Search among crystals of three elements for a target shear modulus

The aim was to find which of 10 crystals of three elements had a shear modulus of 54.1 GPa, within 1.0 GPa. The shear modulus was calculated for one candidate at a time with SevenNet-l3i5 in SevenNet. Values of the volume per atom were available from earlier calculations for all candidates. They are collected in the table below.

| candidate | structure | volume per atom (Å³) |
|---|---|---|
| ZrHf3N2 | Imma | 15.8 |
| Zr3Ta2C5 | P-6m2 | 12.9 |
| TiTaW | Imma | 17.1 |
| CoNi6Pd | P4/mmm | 11.4 |
| Al5CuIr | Cm | 15.1 |
| Al3NiRh | P3m1 | 14.8 |
| NbAsO4 | Cmmm | 12.4 |
| Cd4Te3S | Pmm2 | 33.6 |
| HfTiN2 | P4/mmm | 10.8 |
| ZrW2Si2 | I4/mmm | 17.3 |

For crystals of three elements, earlier results indicated that the shear modulus is mostly lower where the volume per atom is larger. This was used to pick candidates.

The first calculation, for HfTiN2, gave a shear modulus of 131.9 GPa. To bring the value down, a larger volume per atom was needed. Cd4Te3S, with a volume per atom of 33.6 Å³, came next and gave 13.0 GPa. Being too low, this pointed to a crystal with a smaller volume per atom. The choice was ZrW2Si2, with 17.3 Å³, and it gave 52.1 GPa. A straight line through the last two results put the target at a volume per atom of about 16.5 Å³. Of the crystals left, TiTaW came nearest (17.1 Å³), and it gave 54.1 GPa. This crystal satisfied the target within the tolerance, and no further candidates were checked.